The target is a defect formation energy of -0.93 eV, with a tolerance of 0.10 eV, and the candidates are 11 boron interstitials. Their defect formation energy is calculated individually with MACE-MPA-0 in MACE.

The maximum shift of a host atom of each candidate is known from earlier calculations and is listed in the following table.

| candidate | crystal structure | defect | max. shift of a host atom (Å) |
|---|---|---|---|
| ZnAu | CsCl type | B interstitial, cell of 33 atoms | 0.50 |
| ZrTa2C3 | Immm | B interstitial, cell of 31 atoms | 0.44 |
| BaPd2As2 | I4/mmm | B interstitial, cell of 26 atoms | 0.55 |
| TaNb3C4 | P-6m2 | B interstitial, cell of 33 atoms | 0.48 |
| Ti3CN2 | P-3m1 | B interstitial, cell of 25 atoms | 0.44 |
| TaW2MoSi8 | P2/m | B interstitial, cell of 25 atoms | 0.25 |
| ZrHf3CN3 | Pmm2 | B interstitial, cell of 33 atoms | 1.45 |
| Pd3Ru | P6_3/mmc | B interstitial, cell of 25 atoms | 0.13 |
| Be | hcp | B interstitial, cell of 73 atoms | 0.44 |
| BPO4 | I-4 | B interstitial, cell of 31 atoms | 1.52 |
| V2N | P-31m | B interstitial, cell of 28 atoms | 0.16 |

The selection relies on a trend found earlier for boron interstitials: a larger maximum shift of a host atom mostly accompanies a higher defect formation energy.

The first candidate is the B interstitial in TaW2MoSi8, whose defect formation energy comes out as 1.52 eV. Since the value is too high, the search moves to a smaller maximum shift of a host atom and takes the B interstitial in Pd3Ru (0.13 Å), which yields -0.88 eV. This is the crystal that was looked for, and the search stops here.